## Screening crystals that contain titanium for a prescribed mean nearest-neighbour distance

Which of 13 crystals that contain titanium has a mean nearest-neighbour distance of 1.9099 Å, within 0.0100 Å? Candidates are calculated one at a time with CHGNet 0.3.0 in the chgnet package. The candidates and their known mean atomic masses are listed below.

| candidate | structure | mean atomic mass (u) |
|---|---|---|
| HfTiSn2O6 | P4/mmm | 55.98 |
| TiTaO4 | I-4m2 | 48.80 |
| Hf2TiNbO8 | P2 | 52.15 |
| TiNiO3 | R-3 | 30.91 |
| HfTiO4 | I-4m2 | 48.39 |
| TiFe2Sn | Heusler | 69.57 |
| BaTiSO2 | P4/mmm | 49.85 |
| TiVO3 | R3c | 29.36 |
| Ti2CN | R-3m | 30.44 |
| Ti3VO8 | C222 | 26.88 |
| Ti2NbWO8 | Immm | 41.71 |
| Ti5VO10 | Amm2 | 28.14 |
| PbTiO3 | Amm2 | 60.61 |

The choice of candidates is guided by earlier results for crystals that contain titanium. In these, the mean nearest-neighbour distance is mostly larger when the mean atomic mass is higher.

The first calculation, for Ti2NbWO8, gives 1.9950 Å.

This result is too high, so the next candidate should have a lower mean atomic mass. It is TiNiO3, with a mean atomic mass of 30.91 u, and gives 1.9165 Å.

This crystal is the one that was sought. Its value matches the target of 1.9099 Å within the tolerance.